**Searching crystals that contain selenium for a target density**

Among 8 crystals that contain selenium, the workflow searches for one with a density of 6.868 g/cm³ within 0.100 g/cm³. The density is obtained from rev-vdW-DF2 calculations in Quantum ESPRESSO 7.5, one candidate at a time. For all candidates, the mean atomic mass is available before the search begins. The values are as follows.

```
candidate	structure	mean atomic mass (u)
Pb4TeSeS2	Pm	137
Pb2SeS	P4/nmm	131
AlCuSe2	Amm2	62
PdPtSe2S2	P2_1	87
NiSe	P4/nmm	69
Ga2SeS	R3m	63
Ti2Sn3Se5S5	P3m1	67
HfWSe4	Cm	113
```

Earlier results for crystals that contain selenium show that those with a higher mean atomic mass mostly have a higher density. The next candidate is chosen with this in mind.

The first calculation is for NiSe. Its density comes out as 6.654 g/cm³.

Since the value is too low, a candidate with a higher mean atomic mass is chosen next. This is PdPtSe2S2, whose mean atomic mass is 87 u, and its result is 6.871 g/cm³.

This value matches 6.868 g/cm³ within the tolerance, so this crystal is the one that was looked for.